Which pressure brings the lattice parameter c of Ti3VO8 (P-4m2) to 9.322 Å, give or take 0.010 Å? The calculations below, done with PBE in Quantum ESPRESSO, settle it. The available runs are at 0, 2.5, 5 and 7.5 GPa, and computing at any other setting was not possible.

First try: 0 GPa, which gives 9.620 Å. Given that pressure usually shortens the lattice parameters and that the result is too high, 5 GPa is next. That run returned 9.422 Å. Based on a straight line through the previous two runs, about 7.5 GPa should do it. Running at 7.5 GPa, the nearest option, gives 9.320 Å. That matches 9.322 Å within tolerance, so the search is done.

If you want to check the numbers, every run is in the table below, in the order of the steps above.

\begin{tabular}{lr}
\hline
pressure (GPa) & c (Å) \\
\hline
0 & 9.620 \\
5 & 9.422 \\
7.5 & 9.320 \\
\hline
\end{tabular}